## Dependence of the minimum direct gap of Zn2SeS (P-4m2) on the strain along [001] under uniaxial stress and choice of a working point

At which strain along [001] under uniaxial stress does the minimum direct gap of Zn2SeS (P-4m2) reach 1.158 eV, within 0.005 eV? This is answered by calculations with LDA (VWN) in FLEUR MaX-R8.1. Lattice and atomic positions were taken from an earlier relaxation carried out with PBE. Within this protocol, a run can be made at each of -1.2, 0, +1.2 and +2.4 %, and at no setting outside this list.

Run 1 is made at 0 %. It gives 1.230 eV. The result exceeds the target. With only one run the direction is unclear, so +2.4 % is tried as a second point and gives 1.158 eV. The result lies close enough to the target of 1.158 eV, and the search stops after two runs.